Calculations (PBE, the unnamed code) are used to find at which biaxial strain in the (010) plane the in-plane stress of AuHgPb8 (C222) equals 1.1 GPa, to within 0.1 GPa. The available settings are limited to -3, -1.5, +1.5 and +3 %.

The search begins at -1.5 %, which gives -0.5 GPa.

Result so far: too low. It is known that more stretching needs more tensile stress. Accordingly, +1.5 % was run next and gave 0.7 GPa.

By a straight line through the two latest results, the target lies at about +2.5 %. The run at +3 %, nearest to it, gives 1.1 GPa.

This falls within the tolerance, so no further settings were tried.